Here we search for one setting. What biaxial strain in the plane normal to [001] brings the pressure of MgS (rock salt) to −2.34 GPa? We accept any result within 0.10 GPa. The runs use the unnamed code with r2SCAN. Keep in mind that we cannot pick any setting we like. Runs exist for +0.5, +1, +1.5, +2, +2.5 and +3 % and nothing else.

The first run is at +0.5 %. It gives −0.55 GPa. Physics tells us that stretching a crystal lowers the pressure in it. The value is too high, so we step to +1.5 %. The result is −1.54 GPa. Draw a straight line through the last two runs. It reaches the target at about +2.31 %. The nearest available setting is +2.5 %. It gives −2.40 GPa. The result lies within the tolerance. The search is over after three runs.